Finding the thickness of a film with (010) faces that gives TiRe (Cmmm) a wanted density of states near the Fermi level

For TiRe (Cmmm), the density of states near the Fermi level is to be brought to 1.18 states/eV per atom, within 0.01 states/eV per atom, by choosing the thickness of a film with (010) faces. Calculations with PBE in VASP at different settings settle the question. Here the available settings are 4.6, 9.1, 13.7 and 18.2 Å, and results exist for no others.

Starting at 18.2 Å, the result is 1.15 states/eV per atom. We started at one end of the available settings, and the value there is too low. Only the settings on the opposite side can help, so the next run uses 9.1 Å and yields 1.23 states/eV per atom. The results at 9.1 Å and 18.2 Å lie on either side of the target. A run at 13.7 Å, between these settings, gives 1.18 states/eV per atom. This meets the target of 1.18 states/eV per atom within the tolerance, which ends the search.